Target: a minimum direct gap of 1.4 eV, within 0.1 eV, among 9 crystals that contain aluminium. Candidates were calculated one by one with GLLB-SC in GPAW 26.7.0. Relaxation of the structures had been done with PBEsol ahead of these runs. Each candidate's mean atomic mass, already known, is given below.

| candidate | mean atomic mass (u) |
|---|---|
| Al2InAs2P (P3m1) | 58.3 |
| Ga3AlN4 (Cm) | 36.5 |
| ScAlGa4In2Se12 (P1) | 76.4 |
| Al2O3 (Pbcn) | 20.4 |
| AlGaAsP (Pm) | 50.7 |
| AlGaIn2P4 (Cm) | 56.3 |
| Al3Ga2InP6 (Pm) | 43.4 |
| Al2Ga2SbAsP2 (Cm) | 56.5 |
| MgAl2C2 (P-3m1) | 20.5 |

The choice is guided by earlier results for crystals that contain aluminium: in these, a higher mean atomic mass usually comes with a smaller minimum direct gap. The search starts with MgAl2C2, giving 4.4 eV. The value is too high, so the next candidate, Al3Ga2InP6, has a higher mean atomic mass (43.4 u). It yields 2.6 eV. Linearly, the target should lie at a mean atomic mass of about 58.7 u. The nearest remaining crystal is Al2InAs2P (58.3 u), which gives 2.0 eV. From the last two runs, a linear estimate points to a mean atomic mass of about 73.2 u. ScAlGa4In2Se12, with 76.4 u, is closest among the rest and yields 1.5 eV. That identifies the crystal sought, and no further candidates are needed.